In this example we want to find the strain along [0001] under uniaxial stress at which the density of ThSi (P6_3/mmc) comes to 6.44 g/cm³, within 0.01 g/cm³. We answer this with calculations using r2SCAN in the unnamed code. Only -3, -1.5, 0, +1.5 and +3 % are available as settings for the runs, and any answer must be chosen from among them.

A first run at 0 % gives us 6.38 g/cm³.

With a value that is too low, we can use what physics tells us to pick the next setting. In this case stretching a crystal usually lowers its density, which points toward -1.5 %, and that setting gives 6.44 g/cm³. This is close enough to 6.44 g/cm³ to count as a match, so no further runs are needed. In total we made two runs.